# Screening crystals of space group P2_1/m by density

This part records a search among 13 crystals of space group P2_1/m for a density of 5.6 g/cm³, within 0.3 g/cm³. Each candidate was calculated on its own with PBE in CP2K 2026.2. Each candidate is listed below with its mean atomic mass, known in advance.

| candidate | mean atomic mass (u) |
|---|---|
| NbWSi4 | 64.85 |
| NiPd2IrGe2 | 101.50 |
| ZrHfSi2 | 81.47 |
| GeSn2As4 | 87.11 |
| Mo2SbS2 | 75.56 |
| HfSnO4 | 60.20 |
| YGa2N3 | 45.06 |
| GeSn2N4 | 52.30 |
| GeSn2P4 | 61.99 |
| Re2SbS2 | 111.66 |
| KH2N | 13.78 |
| HfGeO4 | 52.52 |
| HfPt2Si | 149.18 |

For crystals of space group P2_1/m, the earlier data suggest a pattern: the mean atomic mass and the density mostly rise together. So when I needed a higher density, I looked at candidates with a higher mean atomic mass.

I started with NbWSi4, whose density came out as 7.6 g/cm³. To bring the value down, I turned to a crystal with a lower mean atomic mass. That was YGa2N3, at 45.06 u, which gave 5.5 g/cm³. With this result within the tolerance, the search is over after two runs, and this is the crystal I was after.